### Screening crystals of space group Cm that contain selenium for a target minimum direct gap

The aim is to find which of 8 crystals of space group Cm that contain selenium has a minimum direct gap of 0.178 eV, to within 0.020 eV. The minimum direct gap is calculated for one candidate at a time with LDA in GPAW. These calculations start from structures that had already been relaxed with r2SCAN. The table below gives the known mean atomic mass of every candidate.

<table>
<tr><th>candidate</th><th>mean atomic mass (u)</th></tr>
<tr><td>Sn4Se5S3</td><td>80</td></tr>
<tr><td>ZnCd5SeS5</td><td>72</td></tr>
<tr><td>Zn5PbSe3S3</td><td>72</td></tr>
<tr><td>ZnCd2Se2S</td><td>80</td></tr>
<tr><td>Ge2Bi2Se5</td><td>106</td></tr>
<tr><td>In4TeSe2S</td><td>97</td></tr>
<tr><td>Sn8Pb2Te5Se5</td><td>120</td></tr>
<tr><td>Ga2Se2S</td><td>66</td></tr>
</table>

For crystals of space group Cm that contain selenium, previous results suggest that the minimum direct gap is mostly smaller when the mean atomic mass is higher, and the candidates are chosen with this in mind.

Starting with Zn5PbSe3S3, the result is 1.349 eV.

Since this lies above the target, the next candidate is Sn8Pb2Te5Se5, with a higher mean atomic mass of 120 u. It gives 0.181 eV.

This is the crystal being sought, so the search ends here.